Calculations with PBEsol in GPAW are used to find at which thickness of a film with (111) faces the density of states near the Fermi level of Al3Co (Cu3Au type) equals 0.49 states/eV per atom, within 0.01 states/eV per atom. Calculations are available only at 6.5, 8.7, 10.9 and 13 Å.

At 6.5 Å, the first calculation gives 0.66 states/eV per atom.

At the first setting, which lies at the edge of the range, the value was too high. The search continues on the only side left, with 8.7 Å, and the result is 0.56 states/eV per atom.

Going further in the same direction, the next run is at 10.9 Å, which gives 0.48 states/eV per atom.

The result is within the tolerance, and with that the search is complete after three runs.